Which of the 14 crystals that contain strontium has a band gap of 1.527 eV, within 0.100 eV, is found by calculating candidates in turn with WC in GPAW. The table below gives the known mean atomic mass of each candidate.

| candidate | mean atomic mass (u) |
|---|---|
| Sr6SnPbO2 (Fm-3m) | 88.4 |
| SrLiGaP2 (I-4m2) | 45.2 |
| Sr2TiSnO6 (Fm-3m) | 43.8 |
| SrCd2As2 (P-3m1) | 92.5 |
| BaSrTe2O6 (Pm) | 57.6 |
| Sr2ZrTiO6 (Fm-3m) | 41.0 |
| SrClF (P4/nmm) | 47.4 |
| SrGe2PbO6 (Fm-3m) | 53.6 |
| SrIn2As2 (P6_3/mmc) | 93.4 |
| SrTe (rock salt) | 107.6 |
| Sr3SO2 (P-3m1) | 54.5 |
| Sr3SeO2 (P-3m1) | 62.3 |
| SrTaNO2 (P4mm) | 62.9 |
| BaSrTi2O6 (R3m) | 41.7 |

Within crystals that contain strontium, earlier results show that candidates with a higher mean atomic mass mostly have a smaller band gap. The next candidate is chosen accordingly. First candidate: SrClF, with 5.754 eV. Since the value exceeds the target, we move to a higher mean atomic mass and take SrTe, whose mean atomic mass is 107.6 u. The result is 1.585 eV. The result is within the tolerance, so this is the crystal that was looked for.